Among 14 crystals of space group Immm that contain sulfur, we look for one with a mean nearest-neighbour distance of 2.459 Å, to within 0.030 Å. Calculations use PBEsol in the unnamed plane-wave code, one candidate per run. For each candidate, the mean atomic mass is known in advance:

| candidate | mean atomic mass (u) |
|---|---|
| NbPS | 52.0 |
| NaLiCu2S2 | 36.9 |
| Zr4HfS10 | 57.6 |
| Sc2TeS2 | 56.3 |
| Mn2ZnS3 | 45.2 |
| Ge3SeS2 | 60.2 |
| Hf2TiS6 | 66.4 |
| Pb3SeS2 | 127.4 |
| Ge3Se2S | 68.0 |
| Mg2SnS3 | 43.9 |
| Sn3PbSeS3 | 92.3 |
| V3GeS8 | 40.2 |
| SnPb2S3 | 104.9 |
| Sn3Se2S | 91.0 |

Earlier results for crystals of space group Immm that contain sulfur show that those with a higher mean atomic mass mostly have a larger mean nearest-neighbour distance. We use this to guide the choice.

We start with V3GeS8. Its mean nearest-neighbour distance comes out as 2.274 Å. That's too low, so next is a crystal with a higher mean atomic mass: Ge3SeS2, at 60.2 u. It gives 2.677 Å. A straight line through the last two results puts the target at a mean atomic mass of about 49.4 u. Of the remaining candidates, NbPS comes closest, with 52.0 u, and gives 2.453 Å. That matches the target within the tolerance. This crystal is the one we were looking for.